## Finding the strain along [110] under uniaxial stress that gives Li3In (Fm-3m) the right transverse strain

The question is which strain along [110] under uniaxial stress gives Li3In (Fm-3m) a transverse strain of 1.02 %, within a tolerance of 0.08 %. Each step is a calculation with PBE, carried out in SIESTA 5.4.2. Runs are available at -3, -1.5, +1.5 and +3 % and at no other settings.

A first calculation at +3 % yields -0.58 %. It is known that a crystal that is stretched in one direction usually shrinks across it. Since the value found so far is too low, the search shifts accordingly to +1.5 %, where the result is -0.26 %. A linear estimate from the last two runs points to roughly -4.5 %, so the next run uses the nearest available setting, -3 %, and yields 1.08 %. With that, the target of 1.02 % is met within the tolerance, and three runs turned out to be enough.